For InP (zinc blende), I want to know at which strain along [111] under uniaxial stress the uniaxial stress equals 1.15 GPa to within 0.20 GPa. I run UPET with PET-MAD-S 1.6+D3(BJ) at a series of settings to find out. For this question I am limited to the settings -2, -1, +1 and +2 %, and I cannot place runs between them.

I started at +2 %, which gives 2.07 GPa.
The value so far was too high. Since more stretching needs more tensile stress, I moved to -1 %, on the side this points to, and obtained -0.99 GPa.
Drawing a straight line through the last two results, I estimate the target at roughly +1.1 %. I ran the closest available setting, +1 %, and got 1.05 GPa.
With that, the target of 1.15 GPa is met within the tolerance, after three runs in total.